**Finding a suitable density among crystals of space group I-42m that contain nitrogen**

The question addressed here is which of 9 crystals of space group I-42m that contain nitrogen reaches a density of 6.0 g/cm³, allowing a deviation of 0.1 g/cm³. Candidates were calculated singly with PBE in VASP 6.6.1. Each candidate is listed below together with its known mean atomic mass.

```
candidate  mean atomic mass (u)
Ga4As3N                      65
YAl3N4                       28
Ga4SbN3                      55
Ga3AlN4                      37
ZrNb2N4                      48
Al3InN4                      31
Ga4P3N                       48
B4As3N                       35
AlN                          20
```

Within crystals of space group I-42m that contain nitrogen, the mean atomic mass and the density have mostly risen together in earlier results, those with a higher mean atomic mass having a higher density. The next candidate is chosen accordingly.

The value obtained for AlN, the starting candidate, is 3.3 g/cm³. As the result falls short of the target, the search moves to a higher mean atomic mass. The next candidate, Ga4SbN3 (55 u), yields 6.0 g/cm³. Since the value is within the tolerance, this crystal is identified as the one sought, and no further candidates need to be examined.